The aim is to find the pressure at which TaC (rock salt) reaches a lattice parameter a of 4.4139 Å, to within 0.0030 Å. We use CHGNet 0.3.0 calculations, run in the chgnet package. The settings we can compute are limited to 0, 4, 8, 12 and 16 GPa.

To begin with, we calculate at 12 GPa and get 4.4188 Å.

With the value too high at this point, the physics helps: pressure usually shortens the lattice parameters. Following that, the next setting is 16 GPa, which gave 4.4052 Å.

Between 12 GPa and 16 GPa the result crosses the target of 4.4139 Å, but there is no setting between them to try, and neither result is within the tolerance. The best we have is 12 GPa, at 4.4188 Å. A linear estimate puts the crossing near 13.4 GPa.